## K2SiF6 (Fm-3m): finding the biaxial strain in the (001) plane that gives a chosen static permittivity

We want to find the biaxial strain in the (001) plane at which K2SiF6 (Fm-3m) has a static permittivity of 6.56, allowing a tolerance of 0.06. The calculations use PBE in the unnamed code. The available settings for this search are 0, +1, +2 and +3 %, so the answer has to be taken from these alone.

Starting at 0 %, we obtain 6.44.

The starting setting was at one end of the range, and the value it produced is too low. This leaves only settings on one side to try. We therefore continue with +1 %, which yields 6.74.

No available setting meets the tolerance. The neighbouring settings 0 % and +1 % give results on either side of the target of 6.56, but neither is close enough. The closer of the two is 0 %, at 6.44. A straight line between the two results reaches the target at about +0.4 %.